The runs below search 11 crystals that contain tantalum for one whose density is 12.218 g/cm³, allowing 0.200 g/cm³ either way. Each run covers one candidate and uses rSCAN in VASP. For every candidate, the mean atomic mass is already known. It is given in the following table.

```json
[
  {"candidate": "ScTa2AlO8", "structure": "P2", "mean atomic mass (u)": 47},
  {"candidate": "Ta2NbP3", "structure": "P-3m1", "mean atomic mass (u)": 91},
  {"candidate": "TiTa2N3", "structure": "I4/mmm", "mean atomic mass (u)": 75},
  {"candidate": "TaNbNi2", "structure": "P4/mmm", "mean atomic mass (u)": 98},
  {"candidate": "Ta6AlSb", "structure": "Pm-3", "mean atomic mass (u)": 154},
  {"candidate": "TaBiO4", "structure": "Cmcm", "mean atomic mass (u)": 76},
  {"candidate": "Ta3NbN4", "structure": "C2", "mean atomic mass (u)": 86},
  {"candidate": "TiTaMo6", "structure": "P4/mmm", "mean atomic mass (u)": 101},
  {"candidate": "TaN", "structure": "WC type", "mean atomic mass (u)": 97},
  {"candidate": "TaNb4C2N3", "structure": "P-6m2", "mean atomic mass (u)": 62},
  {"candidate": "TiTa", "structure": "Cmmm", "mean atomic mass (u)": 114}
]
```

Within crystals that contain tantalum, previous results show a link between the two properties: a higher mean atomic mass mostly means a higher density. The next candidate is chosen with this in mind.

The first candidate is Ta3NbN4, and its density comes out as 13.231 g/cm³.

The last result is too high, so a crystal with a lower mean atomic mass is next: TiTa2N3, whose mean atomic mass is 75 u. It gives 12.129 g/cm³.

With this result the search is complete. It took two runs in total.